The goal here is to find the biaxial strain in the (001) plane at which Y2CdS4 (spinel) has a strain normal to the plane of 3.37 %, within 0.40 %. We answer this with PET-OMat-S, using UPET 0.3.1. The set of allowed settings is limited to -3, -1.5, +1.5 and +3 %.

We start at +1.5 %. This gives -1.86 %. At this point the value is too low. It is known that a crystal that is stretched in a plane usually gets thinner across it, so the search moves to -3 %. The result there is 3.46 %. That is close enough to 3.37 %, and no further runs are needed. Between the runs, an interpolation gives about -2.92 % as the point where the value equals 3.37 % exactly.